## Search over biaxial strain in its plane for a target ionisation energy of MoO3 (single layer)

At which biaxial strain in its plane does the ionisation energy of MoO3 (single layer) reach 9.681 eV, within 0.007 eV? Calculations with HSE06@PBE in GPAW 26.7.0 are used to find it. Before these calculations, all structures were relaxed with PBEsol. Calculations are limited to 0, +0.75, +1.5 and +2.25 %.

The first run, at 0 %, gives 9.583 eV.

Too low at the extreme setting, so the next run moves inward. At +1.5 % the result is 9.678 eV.

This is within the tolerance, and the search ends after two runs.